**Adjusting biaxial strain in the (10-10) plane to reach a chosen density in BN (wurtzite)**

The aim of this search is to find the biaxial strain in the (10-10) plane at which the density of BN (wurtzite) reaches 3.572 g/cm³, within 0.010 g/cm³. Each setting is checked by a calculation with PBEsol in GPAW. The available settings are -3, -2, -1 and 0 %, and runs at any other setting are not possible.

The first run, at 0 %, gives 3.510 g/cm³. The latest result is too low. The next setting is taken from the side indicated by the fact that stretching a crystal usually lowers its density, so the search proceeds to -2 %, where the value is 3.639 g/cm³. From the last two points, a linear estimate places the target at roughly -1.0 %. The run at -1 %, the closest setting on offer, returns 3.574 g/cm³. The result is within the tolerance, so the workflow accepts it and stops the search.